Which pressure gives InCu2 (P6_3/mmc) the wanted density

For InCu2 (P6_3/mmc), we look for the pressure at which the density equals 9.22 g/cm³ to within 0.04 g/cm³. Each run uses PET-OMat-S in UPET. The setting can take the values 0, 2.5, 5 and 7.5 GPa, and runs at intermediate settings are not possible.

A first run at 2.5 GPa yields 8.93 g/cm³. The current result is too low, and pressure raises the density. The search accordingly continues with 5 GPa and obtains 9.12 g/cm³. Going further in the same direction, the run at 7.5 GPa gives 9.30 g/cm³. Neither 5 GPa nor 7.5 GPa meets the tolerance, although the target of 9.22 g/cm³ lies between their results and the two settings are neighbours. The closest result is 9.30 g/cm³, from 7.5 GPa. Drawing a straight line between both results gives about 6.4 GPa for the target.